At which strain along [001] under uniaxial stress does the mean nearest-neighbour distance of YAs (rock salt) reach 2.85 Å, within 0.01 Å? This section answers the question with PBEsol calculations in GPAW. Calculations are available only at -2.25, -1.5, -0.75 and 0 %.

The search starts at 0 %, where the result is 2.87 Å.

So far the value is too high. It is known that stretching a crystal usually moves its atoms apart. The next run accordingly used −1.5 % and obtained 2.83 Å.

A straight line through the last two runs reaches the target at about −0.75 %. The nearest available setting is −0.75 %, which gives 2.85 Å.

This meets the target 2.85 Å within the tolerance, and no further run is needed.